**Worked example: searching films that contain germanium for a target work function**

Let us find, among 8 films that contain germanium, one whose work function is 3.52 eV within 0.05 eV. We calculate the candidates one by one with PBEsol in GPAW.

From earlier calculations we already know the mean nearest-neighbour distance of every candidate:

| candidate | crystal structure | film | mean nearest-neighbour distance (Å) |
|---|---|---|---|
| WSiGe(001) | C2/m | 6.0 Å | 2.594 |
| RuGe(110) | CsCl type | 17.0 Å | 2.554 |
| Y2Al2SiGe(010) | Amm2 | 6.0 Å | 2.719 |
| LaMn2Ge2(101) | I4/mmm | 7.5 Å | 2.505 |
| BaPtGe(001) | P2_13 | 10.1 Å | 2.641 |
| SiGePbC(11-20) | P3m1 | 5.7 Å | 2.073 |
| Pt2SiGe(010) | Pmc2_1 | 12.0 Å | 2.413 |
| Si2GeC(10-10) | P6_3mc | 11.8 Å | 2.024 |

For films that contain germanium, earlier results show the mean nearest-neighbour distance and the work function mostly moving in opposite directions, so a larger mean nearest-neighbour distance suggests a smaller work function. That guides our choice.

Our first calculation is for LaMn2Ge2(101), and it gives a work function of 4.39 eV.

That's above the target. Next is Y2Al2SiGe(010), whose mean nearest-neighbour distance is larger at 2.719 Å, and it gives 3.53 eV.

That matches the target of 3.52 eV, so the search ends with this crystal.